Calculations with PET-MAD-S 1.6+D3(BJ) in UPET, one candidate at a time, are used to find which of 9 films with (010) faces has a surface energy of 0.39 J/m², within 0.03 J/m².

Earlier calculations give the mean nearest-neighbour distance of each candidate, listed in the table below.

| candidate | crystal structure | film | mean nearest-neighbour distance (Å) |
|---|---|---|---|
| Ag2GeS3(010) | Cmc2_1 | 7.0 Å | 2.27 |
| Cd2HgTe2S(010) | Imm2 | 6.7 Å | 2.65 |
| Al2GaInN4(010) | Cm | 4.9 Å | 1.86 |
| Al2Ga2InAs5(010) | Cm | 4.1 Å | 2.42 |
| Cd5HgS6(010) | Cm | 18.9 Å | 2.50 |
| AlGa3P2N2(010) | Cm | 7.0 Å | 1.99 |
| Cd4SeS3(010) | Cm | 6.4 Å | 2.49 |
| AlGa5P6(010) | Cm | 17.3 Å | 2.33 |
| Al2In2AsN3(010) | Cm | 3.5 Å | 1.93 |

We can be guided by a trend seen before in films with (010) faces: those with a larger mean nearest-neighbour distance mostly have a lower surface energy. For the first candidate, Al2GaInN4(010), we obtain a surface energy of 2.21 J/m². Too high. We therefore choose Cd2HgTe2S(010), whose mean nearest-neighbour distance is larger (2.65 Å), and find 0.39 J/m². This crystal meets the requirement, and we stop here after two runs.